The question is which of 10 crystals that contain indium has a band gap of 0.503 eV, within 0.090 eV. It is answered by calculating the band gap of the candidates one by one, with TASK in GPAW. Before these calculations, the crystal structures had been relaxed with PBE. Before the search is started, the mean atomic mass is known for every candidate, as shown below.

| candidate | mean atomic mass (u) |
|---|---|
| Al3InSb4 (Pmm2) | 85.4 |
| GaInSbAs (Cm) | 95.3 |
| GaInAsP (P-4m2) | 72.6 |
| AlGaIn2S6 (R3) | 51.9 |
| AlGaIn2N4 (Pm) | 47.8 |
| Ga4InP5 (Imm2) | 54.9 |
| InAs (wurtzite) | 94.9 |
| GaInSb2 (R3m) | 107.0 |
| GaInO3 (Cm) | 46.5 |
| InGe2SbTe5 (Cm) | 113.3 |

In earlier results for crystals that contain indium, crystals with a higher mean atomic mass mostly showed a smaller band gap. Candidates are therefore picked with this trend in mind.

1. The calculation is first made for GaInAsP, giving 1.275 eV.
2. This result is too high, so a crystal with a higher mean atomic mass is chosen next: InAs, whose mean atomic mass is 94.9 u. It gives 0.444 eV.

This crystal is therefore the one that was looked for, and the search is complete.